Here, 10 crystals of three elements are candidates. One of them should have a longitudinal speed of sound of 7.240 km/s, within 0.200 km/s. The candidates are calculated one by one with PET-MAD-S 1.6, using UPET. For each candidate, mean nearest-neighbour distance has already been calculated. The results are given in the table.

```
candidate  structure  mean nearest-neighbour distance (Å)
Nb4CN3          Pmm2                                2.199
B2PN           P-4m2                                1.745
MgSc3Ag4       Im-3m                                2.948
Ru2SiGe         P2_1                                2.404
Al4CuPt       P4/mmm                                2.520
LiIn2Ru      Heusler                                2.800
ZrNbN2         P-3m1                                2.244
Zr3Si3N8        R-3m                                1.893
Mg2CdBi2       P-3m1                                2.983
NbMoN2         P-6m2                                2.185
```

It has been found for crystals of three elements that, where the mean nearest-neighbour distance is larger, the longitudinal speed of sound is mostly lower. This guides the search.

First, B2PN is calculated. The result is 12.309 km/s. Too high a value is found. Next comes Al4CuPt, whose mean nearest-neighbour distance is larger, at 2.520 Å. The result is 5.287 km/s. By a linear estimate, a mean nearest-neighbour distance of about 2.304 Å is needed. The closest remaining candidate is ZrNbN2 (2.244 Å). The result is 6.899 km/s. The target is placed at a mean nearest-neighbour distance of about 2.186 Å by a straight line. The nearest candidate left is NbMoN2, with 2.185 Å. It gives 7.222 km/s. With this crystal, the search is complete after four runs.